Search among crystals that contain iron for a crystal with a given net spin moment per atom

The aim is to find, among 14 crystals that contain iron, a crystal whose net spin moment per atom is within 0.050 μB of 0.845 μB. Each candidate is calculated in turn with PBE in VASP.

The mean nearest-neighbour distance of each candidate, known from earlier calculations, is listed below.

<table>
<tr><th>candidate</th><th>mean nearest-neighbour distance (Å)</th></tr>
<tr><td>Fe3Ni2Pt (Cmmm)</td><td>2.5360</td></tr>
<tr><td>MnCr4FeB4 (P4/m)</td><td>2.0352</td></tr>
<tr><td>Fe2Co3Pd3 (Pmmm)</td><td>2.5791</td></tr>
<tr><td>AlFeNiPt (F-43m)</td><td>2.5845</td></tr>
<tr><td>FeCoMo4B4 (P4/m)</td><td>2.1223</td></tr>
<tr><td>InFeO3 (P6_3/mmc)</td><td>2.0279</td></tr>
<tr><td>Fe3NiP4 (Cm)</td><td>2.2790</td></tr>
<tr><td>FeNiO2 (Fd-3m)</td><td>2.1338</td></tr>
<tr><td>Fe3Ge (Fm-3m)</td><td>2.4764</td></tr>
<tr><td>LiFeF4 (I4_1/amd)</td><td>1.8653</td></tr>
<tr><td>SrFeC2N (P4/mmm)</td><td>2.0843</td></tr>
<tr><td>MnFe2CoPd8 (Pmm2)</td><td>2.6921</td></tr>
<tr><td>Fe2RuBiO6 (R3)</td><td>1.9967</td></tr>
<tr><td>FeCoB2 (Pmn2_1)</td><td>1.9602</td></tr>
</table>

For crystals that contain iron, earlier results indicate that the net spin moment per atom is mostly larger where the mean nearest-neighbour distance is larger. This guides the choice. The first candidate, MnCr4FeB4, gives 0.360 μB. This is too low, so a crystal with a larger mean nearest-neighbour distance follows: Fe3NiP4 (2.2790 Å), which gives 0.175 μB. Against the rule of thumb, Fe3NiP4 moved the result away from the target. The mean nearest-neighbour distance is evidently not the only factor, and the search goes on. A larger mean nearest-neighbour distance should raise the result, so AlFeNiPt (2.5845 Å) is calculated next, giving 0.829 μB. This result is within tolerance of the target, so this is the crystal sought.